The question: at which pressure does the change in volume per atom of Pd (fcc) reach -5.5 %, within 0.2 %? Calculations with LDA in SIESTA answer it. Runs are available only at 5, 10, 15 and 20 GPa.

At 5 GPa, the first run yields -2.1 %. The first run used an extreme setting. Its value is too high. Only settings on one side remain. The next run uses 10 GPa. It gives -3.9 %. Draw a straight line through the last two results. It meets the target near 14.4 GPa. We run the nearest setting, 15 GPa, and get -5.4 %. That result is close enough to the target of -5.5 %. The search stops here.

The table lists every run described above, in the order in which it was made.

```
pressure (GPa),change in volume (%)
5,-2.1
10,-3.9
15,-5.4
```